# Locating the biaxial strain in the (001) plane that gives FeCo (Pmm2) a chosen volume per atom

For FeCo (Pmm2), the question is which biaxial strain in the (001) plane gives a volume per atom of 11.164 Å³, to within 0.020 Å³. It is answered with MEAM calculations in LAMMPS. Runs can be performed only at -3, -2, -1 and 0 %.

First run: 11.449 Å³ at 0 %.

-2 % is chosen next because the value is too high and stretching a crystal usually gives it more volume. It gives 11.156 Å³.

That meets the target of 11.164 Å³ within the tolerance, and the search stops after two runs.